## Reaching a chosen Fermi velocity in Sc2PBr (P4/mmm) by adjusting the pressure

Using VASP at the rSCAN level, we search for the pressure that brings the Fermi velocity of Sc2PBr (P4/mmm) to 2.80 ×10⁵ m/s within 0.01 ×10⁵ m/s. Within this study, simulations are restricted to 0, 4, 8 and 12 GPa.

We start at 0 GPa and obtain 2.74 ×10⁵ m/s. Starting from the outermost setting produced a result that was too low. This leaves one side of the range, and 4 GPa is tried next, giving 2.80 ×10⁵ m/s. This lies within the tolerance of the target, so the search ends after two runs.